The task: find the pressure at which MgZn3O4 (Pmm2) has a lattice parameter a of 3.200 Å, to within 0.005 Å. We compute with PBEsol in VASP 6.6.1. Runs are possible at 0, 5, 10 and 20 GPa, and at no other setting.

The search begins at 0 GPa, which gives 3.236 Å. We know that pressure usually shortens the lattice parameters. With the current value too high, this points to 10 GPa, which yields 3.174 Å. A linear estimate puts the target at about 5.8 GPa. The closest available setting is 5 GPa, which yields 3.202 Å. We accept this result, since it falls within the tolerance around the target 3.200 Å. The search ends after three runs.